Using PET-OMAD-S in UPET, candidates from 14 crystals of space group I-4 are calculated in turn to find a minimum optical phonon frequency of 38.0 cm⁻¹, within 1.0 cm⁻¹. Earlier calculations give the volume per atom of every candidate:

```
candidate   volume per atom (Å³)
NaGaSnS4                  25.651
In2CdTe4                  34.419
CdCu2GeTe4                28.190
LiIn2AgTe4                32.685
BeCdSi2As4                21.175
CaMgW2O8                  11.812
Zn2SiSnSb4                28.952
Li2CuPS4                  18.219
CdSO4                     17.823
SiSnPb2P4                 24.448
Cd2SiSnP4                 22.920
Al2HgS4                   22.100
Li3AgH8N4                  8.378
In2CdS4                   25.290
```

Earlier results for crystals of space group I-4 show that those with a larger volume per atom mostly have a lower minimum optical phonon frequency. This guides the choice. Starting with CaMgW2O8: 72.6 cm⁻¹. The value lies above the target. A larger volume per atom is called for, and CdCu2GeTe4, at 28.190 Å³, gives 44.6 cm⁻¹. Linear estimate from the last two results: a volume per atom of about 32.051 Å³. Next is LiIn2AgTe4 (32.685 Å³), the closest left, with 38.5 cm⁻¹. Found after three runs: this crystal is within the tolerance of the target value.